Finding the pressure that gives SiC (P6_3mc) the wanted lattice parameter c

For SiC (P6_3mc), the task is to tune the pressure until the lattice parameter c is 9.917 Å to within 0.009 Å. The calculations were done with PET-MAD-S 1.6+D3(BJ) in UPET. Keep in mind that runs are only possible at 0, 4, 8 and 12 GPa, so the answer has to be one of those settings.

I started at 0 GPa and got 10.043 Å. The current value is too high, and pressure usually shortens the lattice parameters. That makes 4 GPa the sensible next step. It gave 9.981 Å. Drawing a straight line through the last two results puts the target at roughly 8.1 GPa. The closest available setting, 8 GPa, gives 9.923 Å. Good enough, as it's inside the tolerance, and the search ends there.

All of the runs mentioned so far are collected here, oldest first:

| pressure (GPa) | c (Å) |
|---|---|
| 0 | 10.043 |
| 4 | 9.981 |
| 8 | 9.923 |